Exercise: at which strain along [0001] under uniaxial stress does the Fermi velocity of CuSn (NiAs type) reach 11.808 ×10⁵ m/s, within 0.010 ×10⁵ m/s? We answer this with calculations using PBEsol in the unnamed plane-wave code. The allowed settings are -4.5, -3, -1.5 and 0 %. We cannot run a calculation at any other setting.

First, a run at 0 %. This gives 11.605 ×10⁵ m/s. The first run used a setting at one end of the range, and its value is too low. Only settings on one side remain. The next run uses -1.5 %. It gives 11.674 ×10⁵ m/s. The last two runs define a straight line. On it, the target lies at roughly -4.4 %. The closest setting we can use is -4.5 %, which gives 11.810 ×10⁵ m/s. The target of 11.808 ×10⁵ m/s is reached within the tolerance. The search ends after three runs.